Among 14 films that contain oxygen, we are looking for an ionisation energy of 6.5 eV, within 0.1 eV, calculating one candidate after another with PBE in SIESTA.

From previous calculations we know the band gap for every candidate. Here they are:

```
candidate       crystal structure                    film  band gap (eV)
NiAs2O6(11-20)              P-31m                   7.3 Å           0.71
BeO(10-10)               wurtzite                  11.7 Å           6.13
YAlO3(11-20)                 R-3c                   8.0 Å           3.92
Ta2O5(010)                   Cmmm                  19.5 Å           0.88
KClO3(100)                   Pnma                   6.9 Å           5.34
KLaPdO3(100)                 C2/m                  19.6 Å           0.28
MgZnO2(100)                  Ama2                  14.8 Å           1.86
BaAgO2(001)                     –  9 Å, Ba at the surface           0.73
WO3(100)                   P4/ncc                   5.3 Å           2.61
TaNbO5(010)                P2_1/m                   9.6 Å           1.96
TaAlO4(001)                  P2/c                   4.9 Å           2.67
LuYV2O8(100)                I-4m2                   3.6 Å           3.18
Sc2O3(0001)                 P-3m1                   5.5 Å           3.87
LaLuO3(11-20)                P3m1                   5.6 Å           2.98
```

Earlier results for films that contain oxygen show that those with a larger band gap mostly have a higher ionisation energy. We use this to guide the choice.

Starting with YAlO3(11-20), we get an ionisation energy of 6.3 eV. That is too low, so we moved to a crystal with a larger band gap: KClO3(100), at 5.34 eV. It gives 6.5 eV. That matches the target of 6.5 eV, so this crystal is our answer and the search is done.